Among 13 crystals that contain antimony, we calculate the density of one candidate at a time with PBEsol in VASP, looking for one within 0.2 g/cm³ of 7.5 g/cm³.

The table below gives the mean atomic mass, which is known for all candidates:

| candidate | structure | mean atomic mass (u) |
|---|---|---|
| SbAs | rock salt | 98 |
| Mn3Sb | Fm-3m | 72 |
| Be2Sb | P4/nmm | 47 |
| Ba2BiSb2 | Immm | 145 |
| Au2PtSb2 | P-3m1 | 167 |
| Mg3BiSb | Cm | 81 |
| In2Sb | P6_3/mmc | 117 |
| In8SbAs7 | F-43m | 98 |
| KSi2Sb3 | P3m1 | 77 |
| InSb | CsCl type | 118 |
| La2SbO2 | I4/mmm | 86 |
| Ga4SbAs3 | P-43m | 78 |
| MgSb | rock salt | 73 |

Previous results give us a rule of thumb for crystals that contain antimony. When their mean atomic mass is higher, their density is mostly higher too, and this guides the choice. The search begins with La2SbO2, giving 6.5 g/cm³. That is too low, so the next pick has a higher mean atomic mass: SbAs, at 98 u. It gives 6.8 g/cm³. On a straight line through the last two results, the target falls at a mean atomic mass of about 126 u. So we try InSb, the closest one left at 118 u, and get 7.6 g/cm³. That settles it: this crystal is the one we were after.